## Finding the share of In replaced by Sn that gives Sc3InB (Pm-3m) a chosen volume per atom

At which share of In replaced by Sn does the volume per atom of Sc3InB (Pm-3m) reach 20.22 Å³, within 0.02 Å³? Calculations with PW91 in SIESTA answer this. Calculations are available only at 0, 33.3, 66.7 and 100 %.

The first run, at 33.3 %, gives 20.37 Å³.

This is too high, and one run does not show which way to go, so a second run follows at 100 %. It gives 20.11 Å³.

The last two runs, joined by a straight line, point to about 72 %. At 66.7 %, the nearest available setting, the value is 20.23 Å³.

The result is within the tolerance, and no further run is needed.